We look for the biaxial strain in the (110) plane at which Ge (Ia-3) has a mean nearest-neighbour distance of 2.4768 Å, within 0.0010 Å. The runs use PBEsol in GPAW. Calculations exist for -1.5, 0, +1.5 and +3 % and for no other settings.

At -1.5 %, the first run gives 2.4542 Å. The current value is too low, and stretching a crystal usually moves its atoms apart. We therefore try 0 % and get 2.4597 Å. Right direction, but too short. We continue to +3 % and get 2.4761 Å. The value is close enough. The search ends after three runs.